Let's find which of 10 crystals of space group Amm2 reaches a Fermi velocity of 1.83 ×10⁵ m/s, within 0.06 ×10⁵ m/s. The Fermi velocity of each candidate comes from r2SCAN in VASP 6.6.1, one at a time. The structures weren't relaxed again. They had been relaxed with PBE before. Here's the mean atomic mass of each candidate, known before we start.

```json
[
  {"candidate": "CoAgB2", "mean atomic mass (u)": 47},
  {"candidate": "La2CdSi", "mean atomic mass (u)": 105},
  {"candidate": "La2CdSn", "mean atomic mass (u)": 127},
  {"candidate": "La2GaCd", "mean atomic mass (u)": 115},
  {"candidate": "MnFeB2", "mean atomic mass (u)": 33},
  {"candidate": "La2CdPb", "mean atomic mass (u)": 149},
  {"candidate": "CoCuC2", "mean atomic mass (u)": 37},
  {"candidate": "La2CdGe", "mean atomic mass (u)": 116},
  {"candidate": "CoNiB2", "mean atomic mass (u)": 35},
  {"candidate": "YCoC2", "mean atomic mass (u)": 43}
]
```

So for crystals of space group Amm2, the earlier results suggest a rule: when the mean atomic mass is higher, the Fermi velocity is mostly lower. We use that to pick candidates.

The first candidate is CoAgB2, which gives 3.19 ×10⁵ m/s.

Since that's too high, we look for a higher mean atomic mass. For La2CdSn the mean atomic mass is 127 u, and the result is 1.86 ×10⁵ m/s.

So this crystal is the match, and the search ends after two runs.